Of 15 films that contain phosphorus, we looked for one with an ionisation energy of 4.4 eV to within 0.1 eV, calculating the ionisation energy with LDA in VASP for one candidate at a time.

The mean nearest-neighbour distance of each candidate was known from earlier calculations:

```
candidate	crystal structure	film	mean nearest-neighbour distance (Å)
Si15P2N18(0001)	–	7 Å, P at the surface	1.7057
In3P2N(110)	–	12 Å, N at the surface	2.3268
B2PN(11-20)	R3m	5.8 Å	1.5633
AlInAsP(11-20)	R3m	4.1 Å	2.3706
AlGa2P3(11-20)	P3m1	3.8 Å	2.2691
GaAlP2(11-20)	P3m1	7.6 Å	2.3051
Ga4BiSbP2(11-20)	–	8 Å, Bi at the surface	2.4051
AlIn2As2P(010)	Cm	8.2 Å	2.4309
NaSnP(11-20)	P6_3mc	5.8 Å	2.6003
GaInAsP(11-20)	R3m	4.0 Å	2.3640
Ga3SbP2(11-20)	P3m1	6.0 Å	2.3739
AlGa4As3P2(11-20)	R3m	3.9 Å	2.3269
In3SbP2(110)	–	12 Å, Sb at the surface	2.5398
GaP(10-10)	wurtzite	6.6 Å	2.2782
BP(110)	zinc blende	6.4 Å	1.8972
```

Earlier results for films that contain phosphorus showed that those with a larger mean nearest-neighbour distance mostly had a lower ionisation energy, and this guided the choice. The first candidate was AlInAsP(11-20), with an ionisation energy of 5.7 eV. The value exceeded the target, so we moved to a larger mean nearest-neighbour distance and took NaSnP(11-20) (2.6003 Å), which gave 4.4 eV. This crystal was the one sought, which ended the search.